# In2O3 (R-3c): mean nearest-neighbour distance as controlled by thickness of a film with (0001) faces

Using CHGNet 0.3.0 in the chgnet package, the thickness of a film with (0001) faces was adjusted from run to run to bring the mean nearest-neighbour distance of In2O3 (R-3c) to 2.0544 Å, within 0.0030 Å. The available settings are limited to 4.9, 7.4, 9.8 and 12.3 Å.

The search begins at 9.8 Å, which yields 2.1002 Å. As the result exceeds the target and one run cannot indicate the way to go, a further calculation is done at 7.4 Å, with a result of 2.0932 Å. Moving further in the same direction, to 4.9 Å, gives 2.0563 Å. That lies close enough to 2.0544 Å, and the search stops after three runs.